### Finding the biaxial strain in the (110) plane that gives CdO (zinc blende) a target mean nearest-neighbour distance

We look for the biaxial strain in the (110) plane that brings the mean nearest-neighbour distance of CdO (zinc blende) to 2.190 Å, allowing a deviation of 0.001 Å. Each run uses PBEsol in VASP 6.6.1. Runs are possible at -2, -1, 0, +1 and +2 % and at no other setting.

The search begins with a run at -2 %, which gives 2.185 Å. The value so far is too low. Since stretching a crystal usually moves its atoms apart, the next setting to try is 0 %, which gives 2.197 Å. A linear estimate based on the last two runs gives about -1.2 %. Running at the nearest setting, -1 %, yields 2.191 Å. This meets the target of 2.190 Å within the tolerance, and the search ends.